The aim is to identify, among 13 films with (010) faces that contain selenium, a crystal whose ionisation energy is 5.32 eV to within 0.07 eV. Candidates are calculated one after another with HSE06 using VASP 6.6.1. Structural relaxation was carried out separately, with r2SCAN, before the properties were computed.

For reference, the band gaps of the candidates, taken from earlier calculations, are as follows.

\begin{tabular}{lrrr}
\hline
candidate & crystal structure & film & band gap (eV) \\
\hline
Zn5Te4Se(010) & Cm & 6.4 Å & 2.438 \\
ZnCu2GeSe2S2(010) & Pmn2\_1 & 13.2 Å & 1.784 \\
AgSbSe(010) & Pnma & 6.4 Å & 1.377 \\
Sn3Te2Se(010) & C2/m & 13.1 Å & 0.902 \\
Sc2Ge2Te4Se(010) & Cm & 5.8 Å & 2.110 \\
FeAsSe(010) & P2\_1/c & 8.7 Å & 0.261 \\
HfTiSe4(010) & P2\_1/m & 7.7 Å & 1.582 \\
Pb3TeSe2(010) & C2/c & 19.8 Å & 0.826 \\
Sc2GeTe3Se(010) & Imm2 & 8.7 Å & 0.919 \\
Pb4Te2SeS(010) & C2/m & 8.8 Å & 1.649 \\
Cu2SiSe3(010) & Cc & 5.8 Å & 0.458 \\
Ge2TeSe(010) & Cm & 4.0 Å & 1.410 \\
Cd3SeS2(010) & Imm2 & 12.6 Å & 2.228 \\
\hline
\end{tabular}

The search draws on a tendency seen in earlier results for films with (010) faces that contain selenium, where those with a larger band gap mostly also have a higher ionisation energy. The first candidate is Cd3SeS2(010), with an ionisation energy of 6.37 eV. To bring the result down, a crystal with a smaller band gap is chosen, namely Sc2GeTe3Se(010) at 0.919 eV, and it yields 4.80 eV. A linear estimate from the last two results places the target near a band gap of 1.353 eV. The closest remaining candidate is AgSbSe(010), at 1.377 eV, which yields 5.35 eV. After three runs, AgSbSe(010) is found to meet the target, with 5.35 eV.